# Locating a wanted elastic constant C12 among crystals that contain aluminium

Calculations with AM05 in SIESTA are used to search 11 crystals that contain aluminium for one whose elastic constant C12 comes to 47.9 GPa, allowing a deviation of 4.0 GPa, with one candidate calculated at a time.

As a starting point, the table below collects the formation energy of each candidate, as obtained in earlier calculations.

| candidate | structure | formation energy (eV/atom) |
|---|---|---|
| LiAlSi | half-Heusler | -0.1612 |
| AlB3P4 | P-43m | -0.2253 |
| AlInO3 | R3m | -2.2369 |
| Al4AsP3 | P-4m2 | -0.4995 |
| Ba2TaAlO6 | Fm-3m | -3.1134 |
| YAlN2 | R-3m | -1.5045 |
| ScAlN2 | R-3m | -1.7791 |
| AlGaIn2As4 | P-42m | -0.2982 |
| AlSb | wurtzite | -0.0977 |
| AlNi | R-3m | -0.4152 |
| YAlN2 | P4/mmm | -1.2428 |

Previous results for crystals that contain aluminium suggest an opposing trend: where the formation energy is higher, the elastic constant C12 is mostly lower, and the search draws on this.

The first crystal calculated is AlNi, which gives 107.5 GPa.

Because the value exceeds the target, AlSb is tried next, since its formation energy of -0.0977 eV/atom is higher. It returns 35.8 GPa.

Drawing a straight line through the two most recent results places the target near a formation energy of -0.1513 eV/atom, so LiAlSi, the closest of those left at -0.1612 eV/atom, is calculated next and yields 33.0 GPa.

With LiAlSi, the result moves away from the target rather than towards it, indicating that the formation energy is not the whole story. The search continues with the remaining candidates. Because the value is below the target, AlGaIn2As4 is tried next, since its formation energy of -0.2982 eV/atom is lower. It returns 45.1 GPa.

The search therefore ends with this crystal, which matches the target of 47.9 GPa after four runs.